**Locating the pressure at which AuSn (NiAs type) attains a given lattice parameter a**

Calculations with PBE in ABINIT 10.8.3 are used to locate the pressure at which the lattice parameter a of AuSn (NiAs type) reaches 4.4092 Å to within 0.0020 Å. Runs are limited to 0, 0.5, 1, 1.5 and 2 GPa, and no intermediate settings are available.

We begin at 0 GPa, which gives 4.4197 Å.
Physically, pressure usually shortens the lattice parameters. As the value so far is too high, the next run was made with 0.5 GPa, which yields 4.4087 Å.
This lies within the tolerance, and the search is complete after two runs in total.